Finding the shear strain between [100] and [001] that gives CuAuSn2 (Pmma) a set mean nearest-neighbour distance

At which shear strain between [100] and [001] does the mean nearest-neighbour distance of CuAuSn2 (Pmma) come to 2.708 Å? We accept results within 0.001 Å. The calculations use PET-OMat-S in UPET 0.3.1. The runs are limited to 0, +1.5, +3 and +4.5 %.

We start at 0 %. The result is 2.720 Å. The search started at one end of the range, and the result was too high. That leaves only the settings on one side. I chose +1.5 % for the next run. The result was 2.715 Å.

A linear estimate from the last two runs gives about +3.6 %. The closest setting we have is +3 %. The run there gives 2.708 Å. So the target of 2.708 Å is met within the tolerance. It took three runs.

Table of all runs, in the order they were carried out:

| strain (%) | mean nearest-neighbour distance (Å) |
|---|---|
| 0 | 2.720 |
| 1.5 | 2.715 |
| 3 | 2.708 |